Calculations with MACE-MPA-0 in MACE are used to identify the biaxial strain in the (0001) plane that brings the density of BiFeO3 (R3c) to 7.86 g/cm³, within 0.01 g/cm³. Results can be obtained at 0, +0.5, +1 and +1.5 %, and at no other settings.

A first calculation is carried out at 0 % and returns 7.91 g/cm³.
It is known that stretching a crystal usually lowers its density. As the value at this stage is too high, the search proceeds to +0.5 %, which gives 7.86 g/cm³.
This agrees with the target within the tolerance, so no further calculation is required.